In this example we have 12 crystals of space group Pnma that contain silicon and want to find one whose entropy at 298 K is 41.0 J/(K·mol of atoms), within 0.6 J/(K·mol of atoms). The entropy at 298 K is calculated for one candidate at a time, using PBEsol in VASP.

Before we start, it helps to look at what earlier calculations tell us. The following table gives the volume per atom for each candidate.

| candidate | volume per atom (Å³) |
|---|---|
| PtSi | 14.9 |
| Ba2Si | 36.9 |
| ZrPdSi | 16.1 |
| HfFeSi | 14.1 |
| HfPtSi | 15.7 |
| Sr2Si | 32.1 |
| TiPtSi | 14.5 |
| HfNiSi | 14.2 |
| LuPtSi | 17.4 |
| PdSi | 14.5 |
| TiPdSi | 14.5 |
| ZrSi | 17.3 |

We can let earlier results guide the search. Among crystals of space group Pnma that contain silicon, those with a larger volume per atom have mostly also shown a higher entropy at 298 K.

A first calculation for PtSi gives 31.0 J/(K·mol of atoms).

The result is too low. Following our rule, we turn to Sr2Si, which has a larger volume per atom of 32.1 Å³, and obtain 40.7 J/(K·mol of atoms).

This crystal therefore meets the target of 41.0 J/(K·mol of atoms) within the tolerance, and the search stops after two runs.